Hg4TeSe2S (Amm2): setting the lattice parameter c with the share of Hg replaced by Cu

The question here is at which share of Hg replaced by Cu the lattice parameter c of Hg4TeSe2S (Amm2) reaches 12.1192 Å, within 0.0300 Å. We answer it with LDA calculations in Quantum ESPRESSO. The available settings are limited to 0, 6.25, 12.5 and 25 %.

The first calculation is done at 25 %. It comes out at 11.7999 Å. The first run already used a setting at one end of the range, and its result came out too low. That leaves only the settings on one side, so the next run uses 6.25 %, which gives 12.1942 Å.

From a straight line through the previous two runs, the estimate is about 9.8 %. The next run is at 12.5 %, as near to it as we can get, giving 12.0486 Å. Neither 6.25 % nor 12.5 %, which are neighbours among the settings, gives a result within the tolerance, although the target of 12.1192 Å lies between their results. The closest is 12.5 %, with 12.0486 Å. A straight line between the two points reaches the target at about 9.5 %.